A crystal with the target mean nearest-neighbour distance among crystals of four elements

The aim of this search is a mean nearest-neighbour distance of 1.90 Å within 0.03 Å among 12 crystals of four elements. The mean nearest-neighbour distance of each candidate was calculated individually with BEEF-vdW in VASP. Each candidate's mean atomic mass is known in advance, as shown in the table below.

| candidate | structure | mean atomic mass (u) |
|---|---|---|
| HfTi3CN3 | Pm-3m | 47.02 |
| InCuSeS | Pmm2 | 72.35 |
| Al4CN2O | I-42m | 20.49 |
| Ti4Pd3PtGe4 | P-43m | 83.03 |
| TaNbGa2O8 | Cm | 45.11 |
| NbMo2Te4Se2 | P3m1 | 105.91 |
| MgBePb2As4 | I-4 | 93.43 |
| Cu4GeSnTe6 | Cm | 100.93 |
| LaYSi2O7 | C2 | 36.00 |
| Ca2ScTaO6 | Fm-3m | 40.21 |
| Sr2SiGeO6 | P4/mmm | 37.19 |
| Hg2GeSnP4 | I-4 | 89.55 |

I picked the next candidate using a trend seen in earlier results for crystals of four elements, where those with a higher mean atomic mass mostly also have a larger mean nearest-neighbour distance.

Starting with MgBePb2As4, I obtain 2.46 Å. To bring the result down, I turned to Ca2ScTaO6, which has a lower mean atomic mass of 40.21 u. Its result is 2.17 Å. The value is above the target. Moving to a lower mean atomic mass, I calculated Al4CN2O, whose mean atomic mass is 20.49 u, and found 1.92 Å. With this result, the crystal meets the target value 1.90 Å, and no further candidates were needed.